## SnS2 (Fd-3m): adjusting the share of S replaced by Se to reach a given mean nearest-neighbour distance

Using the unnamed code and PBE, we look for the share of S replaced by Se at which the calculated mean nearest-neighbour distance of SnS2 (Fd-3m) equals 2.63 Å, allowing a deviation of 0.01 Å. You are limited to the settings 0, 25, 62.5, 75 and 100 %, and no runs can be made at values in between.

As a starting point we take 62.5 %, and the result is 2.67 Å. Because the result is too high and a single run says nothing about the direction, we add a run at 25 %. The result is 2.63 Å. This result is within the tolerance, which completes the search.